Our goal here: a mean nearest-neighbour distance of 2.041 Å for Zn3Cd2O5 (R3m), within 0.001 Å, by choosing the right biaxial strain in the (10-10) plane. All runs are done with PBE in VASP 6.6.1. You can pick from -1.5, 0, +1.5 and +3 %, and no other settings are possible for the runs.

Starting at −1.5 %, we obtain 2.022 Å. The result so far is too low. Since stretching a crystal usually moves its atoms apart, the next run uses 0 %, which gives 2.033 Å. From the last two runs, a linear estimate puts the target at roughly +1.1 %. We run at +1.5 %, as close as we can get, and obtain 2.041 Å. That falls within the tolerance, so the search is finished.